The target is a volume per atom of 25.49 Å³ for InCuSe2 (P-4m2), with a tolerance of 0.01 Å³. We vary the strain along [001] under uniaxial stress and compute each setting with PBE in the unnamed code. The setup permits runs at 0, +1, +2 and +3 %. No intermediate or further settings enter the calculation.

The first run, at +3 %, gives 25.61 Å³. The current value is too high. Since stretching a crystal usually gives it more volume, the search moves to +2 %, which gives 25.55 Å³.

The last two runs define a line that meets the target at roughly +1.0 %. We take the nearest setting, +1 %, and get 25.49 Å³. That meets the tolerance, so no further run is needed.